### Locating a desired density among crystals that contain sulfur

Among 11 crystals that contain sulfur, we searched for one with a density of 3.5 g/cm³, within 0.2 g/cm³, calculating the density with LDA in VASP 6.6.1 for one candidate at a time.

Each candidate is listed below together with its known mean atomic mass.

```json
[
  {"candidate": "TiS3", "structure": "P2_1/m", "mean atomic mass (u)": 36},
  {"candidate": "NaTaS3", "structure": "cubic perovskite", "mean atomic mass (u)": 60},
  {"candidate": "InAgS", "structure": "Cmme", "mean atomic mass (u)": 85},
  {"candidate": "ReSeS", "structure": "P-6m2", "mean atomic mass (u)": 99},
  {"candidate": "K2PtS2", "structure": "Immm", "mean atomic mass (u)": 67},
  {"candidate": "Ga2CS", "structure": "R3m", "mean atomic mass (u)": 46},
  {"candidate": "WMoS4", "structure": "P-3m1", "mean atomic mass (u)": 68},
  {"candidate": "SiS2O6", "structure": "P2_1/c", "mean atomic mass (u)": 21},
  {"candidate": "Zn5CdS5O", "structure": "P3m1", "mean atomic mass (u)": 51},
  {"candidate": "Hg3SeS2", "structure": "I-4m2", "mean atomic mass (u)": 124},
  {"candidate": "Cs2MnS2", "structure": "Ibam", "mean atomic mass (u)": 77}
]
```

Previous results on crystals that contain sulfur showed the mean atomic mass and the density mostly rising together, those with a higher mean atomic mass having a higher density. This guided the search.

The calculation for WMoS4, the first candidate, yielded 6.6 g/cm³. The result exceeded the target, so a candidate with a lower mean atomic mass was calculated next. For SiS2O6, with 21 u, the result was 3.0 g/cm³. A linear estimate from the last two results indicated a mean atomic mass of about 28 u. The nearest remaining candidate, TiS3 (36 u), yielded 3.5 g/cm³. This value fell within the tolerance, so the crystal was accepted and the search was concluded.